## Search among crystals of three elements for a specified minimum direct gap

Which of 14 crystals of three elements has a minimum direct gap of 1.760 eV, within 0.080 eV? The minimum direct gap is calculated with r2SCAN+D3(BJ) in GPAW 26.7.0, one candidate at a time. In the following table, the formation energy known from earlier calculations is shown for each candidate.

| candidate | structure | formation energy (eV/atom) |
|---|---|---|
| Mo2Se3S | P-6m2 | -0.83 |
| Hf2Se3S | P-3m1 | -1.64 |
| In2AsP | P3m1 | -0.36 |
| LiMgN | half-Heusler | -0.83 |
| WMoTe4 | Cm | -0.22 |
| Hf2Se3S | P3m1 | -1.65 |
| Sb4Te5Se | P2/m | -0.16 |
| GePbP2 | P3m1 | 0.07 |
| PtSn2S6 | C2/m | -0.59 |
| Hg2TeO3 | Pma2 | -0.73 |
| Ga3InSe4 | Cm | -0.67 |
| MgAu2F12 | P-4m2 | -1.34 |
| MoSeS | Pm | -0.91 |
| Ga4TeSe3 | P2/m | -0.61 |

Earlier results for crystals of three elements show that a higher formation energy mostly goes with a smaller minimum direct gap. This is used to guide the choice of candidates.

For WMoTe4, the first candidate, a minimum direct gap of 1.138 eV is calculated. The value falls short of the target. Next, Ga4TeSe3 is chosen for its lower formation energy (-0.61 eV/atom), and 1.109 eV is obtained. The result for Ga4TeSe3 moved away from the target, contrary to the rule of thumb, so the formation energy is evidently not the only factor. The search is continued. Since the result is too low, a lower formation energy is required. The candidate MoSeS (-0.91 eV/atom) gives 1.227 eV. Since the result is too low, a lower formation energy is required. The candidate MgAu2F12 (-1.34 eV/atom) gives 1.819 eV. The search is ended here, since this crystal is the one sought. It was found after four runs.